We wanted to find the pressure at which the volume per atom of In3Ag3Sn2 (Pmm2) came to 22.3 Å³, within 0.1 Å³, and answered this with PBE calculations in VASP 6.6.1. The available settings were 0, 1, 2 and 4 GPa, and no calculations were made between or beyond them.

The first run, at 1 GPa, gave 23.5 Å³.

The result so far was too high. Since pressure lowers the volume per atom, the next run used 4 GPa, which gave 22.4 Å³.

This fell within the tolerance, so the search was complete after two runs.